**Locating a crystal with a set mean nearest-neighbour distance among crystals that contain oxygen**

Of 12 crystals that contain oxygen, which reaches a mean nearest-neighbour distance of 2.268 Å, within 0.030 Å? Calculations with PBE in CP2K answer this, one candidate at a time.

Each candidate is listed with its known mean atomic mass:

\begin{tabular}{lrr}
\hline
candidate & structure & mean atomic mass (u) \\
\hline
NiAg2O4 & I4\_1/a & 48.3 \\
Li6MoO6 & R-3 & 18.0 \\
NbVMo2O8 & Cmm2 & 38.6 \\
Zr7N4O8 & P-1 & 43.3 \\
AlInO3 & R-3c & 38.0 \\
BaSrO2 & P4/mmm & 64.2 \\
BaO & P4/nmm & 76.7 \\
Ba3Sr3Pb2O2 & P-4m2 & 112.1 \\
Cs2ScTa2O8 & P4/mmm & 61.6 \\
Ba2ZrNbO6 & Fm-3m & 55.5 \\
La2Si2O7 & Fd-3m & 40.5 \\
CaCuO2 & P4/mmm & 33.9 \\
\hline
\end{tabular}

Within crystals that contain oxygen, earlier results show mean atomic mass and mean nearest-neighbour distance mostly rising together, a higher mean atomic mass with a larger mean nearest-neighbour distance. This guides the search.

For NbVMo2O8, the first candidate, the mean nearest-neighbour distance is 1.962 Å. The result lies below the target, so Cs2ScTa2O8 is tried next, as its mean atomic mass is higher (61.6 u). It gives 2.274 Å. The result is within the tolerance. This crystal is the one sought, found after two runs.